The goal was to find, among 15 sheets that contain bromine, a crystal with a band gap of 1.61 eV, give or take 0.08 eV. Candidates were calculated one by one with rVV10 in the unnamed code.

The mean nearest-neighbour distance of the candidates had been calculated before, and the values appear in the table below.

```
candidate,form,mean nearest-neighbour distance (Å)
Al2Bi2As3Br3,single layer,2.53
GePbI2Br2,single layer,2.99
InBiI2Br4,3 layers,2.83
GaNiS2Br2,single layer,2.40
MnNiBr2Cl2,2 layers,2.52
MoTe4Br,2 layers,2.81
CdFeBr4,2 layers,2.69
CrCuBr4,single layer,2.56
GeSnI2Br2,2 layers,2.97
PbBr2,3 layers,3.08
CoSBr,single layer,2.32
BiBrO,2 layers,2.65
CrCoS2Br2,2 layers,2.38
MnFePBr,2 layers,2.34
FeBr2,4 layers,2.64
```

Among sheets that contain bromine, a larger mean nearest-neighbour distance had mostly gone together with a larger band gap in earlier results. The search made use of this. The calculation for GePbI2Br2, the first candidate, gave 2.00 eV. With the result too high, the next pick was MoTe4Br, whose mean nearest-neighbour distance was smaller at 2.81 Å. It gave 0.86 eV. A linear estimate from the last two results pointed to a mean nearest-neighbour distance of roughly 2.93 Å. The closest candidate left was GeSnI2Br2 (2.97 Å), which gave 1.62 eV. With that result, the search had found its crystal after three runs.